# Selecting from crystals of space group P31m by volume per atom

Using the unnamed code with PBEsol, we calculate the volume per atom of one candidate at a time until one of the 12 crystals of space group P31m comes within 0.8 Å³ of 23.6 Å³.

To guide the search we use the mean atomic mass, already known for each candidate and listed below.

| candidate | mean atomic mass (u) |
|---|---|
| Al6PN5 | 22 |
| Mg3Zn2CdSe3S3 | 54 |
| Y3Ti5CdSi6 | 52 |
| B6PN5 | 14 |
| Ga6PN5 | 43 |
| In6PN5 | 66 |
| Sc3AlIn2N6 | 40 |
| Ca3Zn2CdSe3S3 | 58 |
| Mg3ZnCd2Te6 | 94 |
| Si3GePb2C6 | 54 |
| AlGa3In2Sb6 | 100 |
| GaB5P6 | 26 |

We can use what is known about crystals of space group P31m. In earlier results, those with a higher mean atomic mass mostly had a larger volume per atom, and we choose the next candidate accordingly.

Our first calculation is for Mg3ZnCd2Te6, with a result of 32.7 Å³. The result is above the target, so the next candidate should have a lower mean atomic mass. We take Ca3Zn2CdSe3S3, whose mean atomic mass is 58 u, and get 27.2 Å³. A straight line through the last two results puts the target at a mean atomic mass of about 34 u. Of the candidates left, Sc3AlIn2N6 comes nearest, with 40 u, and it gives 13.7 Å³. Since we are below the target, we move to a higher mean atomic mass. The candidate is Mg3Zn2CdSe3S3 (54 u), and it gives 23.4 Å³. This crystal is the one we were looking for, since its result lies within the tolerance of the target.